## Dependence of the volume per atom of GaIn2Sb3 (Imm2) on the strain along [010] under uniaxial stress

The aim is to find the strain along [010] under uniaxial stress at which the volume per atom of GaIn2Sb3 (Imm2) reaches 32.658 Å³, within 0.020 Å³. Calculations with PBEsol in VASP are used to answer this. Calculations are available only at the settings -0.8, 0, +0.8 and +1.6 %.

The initial run is made at 0 % and gives 32.529 Å³. The value so far is too low. Since stretching a crystal usually gives it more volume, the next run used +1.6 %, which gave 32.763 Å³. A straight line through the last two runs reaches the target at about +0.88 %. The nearest available setting is +0.8 %, which gives 32.646 Å³. That result is within the tolerance, and the search is complete after three runs.